At which biaxial strain in the (001) plane does the in-plane stress of HfO2 (P2_1/c) come to 10.053 GPa, within 1.000 GPa? I tried to answer this with PBEsol calculations in VASP. The settings available to me were limited to -2.4, -1.2, +1.2 and +2.4 %.

At −1.2 %, the result is −5.427 GPa.

So far the value was too low. It is well established that more stretching needs more tensile stress, so the next setting to try was +2.4 %, and it gave 9.881 GPa.

That is close enough to the target of 10.053 GPa, so the search ends after two runs.